# Finding the biaxial strain in the (0001) plane that gives PtSnS4 (P-3m1) a wanted volume per atom

We want the volume per atom of PtSnS4 (P-3m1) to be 21.02 Å³, within 0.03 Å³, and vary the biaxial strain in the (0001) plane to get there. The calculations use r2SCAN+rVV10 in the unnamed code. Possible runs are restricted to the settings -1, 0, +1 and +2 %.

A first calculation at 0 % gives 20.96 Å³. The value so far is too low. Since stretching a crystal usually gives it more volume, the next setting should lie on the side that corrects this, so the next run uses +1 %. It gives 21.09 Å³. Since 0 % and +1 % are adjacent settings and the target 21.02 Å³ lies between their results, the search cannot go further. Neither result is within the tolerance. The closer is 0 %, giving 20.96 Å³. A linear estimate between the two places the target at roughly +0.5 %.